# Screening films that contain magnesium by electron affinity

Goal: find which of 10 films that contain magnesium has an electron affinity of 2.70 eV, within 0.05 eV. We calculate the electron affinity one candidate at a time with WC in GPAW. All geometries had been relaxed with PBEsol before this step.

Below is the band gap per candidate, as found in earlier calculations.

```
candidate          crystal structure                    film  band gap (eV)
Mg3Te2S(11-20)                 P-3m1                   8.0 Å           1.12
Mg3HgTe2S2(11-20)               P3m1                   4.3 Å           2.75
MgCdSe2(11-20)                   R3m                   4.3 Å           2.45
MgS(001)                   rock salt                  12.9 Å           2.76
MgZnSe2(11-20)                   R3m                  12.2 Å           2.07
MgCd2HgSe4(010)                   Cm                  10.7 Å           1.26
MgCdSeS(11-20)                  P3m1                  16.7 Å           1.96
MgZnO2(110)                        –  8 Å, Zn at the surface           1.28
Mg2ZnHg2Te5(010)                  Cm                   6.8 Å           1.49
Mg2PbSe3(001)                      –  9 Å, Mg at the surface           0.30
```

Among films that contain magnesium, a larger band gap mostly goes with a smaller electron affinity in earlier results. We use that to guide the choice.

1. The first run is MgZnSe2(11-20), giving 3.88 eV.
2. Too high, so we chose MgS(001), with a larger band gap of 2.76 eV. It gives 2.73 eV.

This is the crystal we were looking for, found after two runs.